This memo records a search for the biaxial strain in the (010) plane at which MnSnBi (Fmmm) has a volume per atom of 21.84 Å³, within 0.04 Å³, using MACE-MPA-0 in MACE 0.3.16. The set of permitted settings is -2.25, -1.5, -0.75 and 0 %. Runs outside this set are not possible.

At 0 %, the first result is 22.33 Å³. Value so far: too high. Known behaviour: stretching a crystal usually gives it more volume. Next setting: -0.75 %, result 22.09 Å³. Drawing a straight line through the last two points puts the target near -1.53 %. The run at -1.5 %, the closest available setting, gives 21.84 Å³. The result meets the target of 21.84 Å³ within tolerance. The search ends after three runs.